Here we search for the biaxial strain in the (010) plane that gives W3MoS8 (Pmm2) a density of 7.157 g/cm³, within 0.008 g/cm³, using PET-OMat-S+D3(BJ) in UPET 0.3.1. Only the settings -1.5, -1, -0.5 and 0 % are available for runs.

The first run, at 0 %, gives 7.106 g/cm³. The current value is too low. Since stretching a crystal usually lowers its density, we choose -0.5 %, and the result is 7.160 g/cm³. That is close enough to 7.157 g/cm³, so we stop.